# Picking a crystal with a set density from crystals of space group Amm2

This brief searches 16 crystals of space group Amm2 for one whose density is 8.14 g/cm³, to within 0.30 g/cm³. Each candidate is calculated in turn with optB88-vdW, using SIESTA 5.4.2. The known values of the mean atomic mass for all candidates are as follows.

```
candidate    mean atomic mass (u)
In4As3P                     89.38
HfTa3Si8                    78.83
CaGeSnPb5O2                129.94
LuHfAlO5                    57.55
K4Sb2O5                     43.63
In4AsP3                     78.39
K4Li2AsP                    34.52
TaReMoP3                    92.67
Sr5CaGeSnO2                 70.15
Ga4As3P                     66.83
Ni2Pd4Ge3                   84.55
Ga4AsP3                     55.84
GeSnO3                      47.87
K4Bi2O5                     59.49
La2Zn3Pt3                  132.40
Al4As3P                     45.46
```

Within crystals of space group Amm2, those with a higher mean atomic mass have mostly shown a higher density in earlier results, and this guides the search. Calculating Ga4As3P first gives a density of 4.74 g/cm³. This is too low, so a crystal with a higher mean atomic mass is tried next: TaReMoP3, whose mean atomic mass is 92.67 u. It gives 10.19 g/cm³. Next comes Ni2Pd4Ge3, whose mean atomic mass of 84.55 u is closest to the linear estimate of 82.95 u. Its result is 9.65 g/cm³. Since the value is too high, we turn to Sr5CaGeSnO2, with a lower mean atomic mass of 70.15 u. The result is 4.56 g/cm³. A linear estimate from the last two results places the target near a mean atomic mass of 80.28 u. The closest remaining candidate is HfTa3Si8 (78.83 u), which yields 8.31 g/cm³. That matches the target of 8.14 g/cm³, so this is the crystal that was sought.